Finding the share of Pd replaced by Pt that gives PdSe2 (Pa-3) a chosen bulk modulus

The share of Pd replaced by Pt is varied for PdSe2 (Pa-3). The aim is a bulk modulus of 72.9 GPa, with a tolerance of 1.0 GPa. MACE 0.3.16 computes each run with MACE-MPA-0. The search is limited to the settings 0, 25, 50, 75 and 100 %.

The search begins at 50 %. This gives 79.8 GPa. The result exceeds the target. We need a second point to see the trend. At 100 %, the value is 92.6 GPa. The linear estimate from the last two runs is about 23 %. We run the nearest setting, 25 %. The result is 72.2 GPa. The result is close enough to 72.9 GPa. No further run is needed.

All runs from the steps above are collected below in the order in which they were made.

```
share replaced (%)  bulk modulus (GPa)
50                                79.8
100                               92.6
25                                72.2
```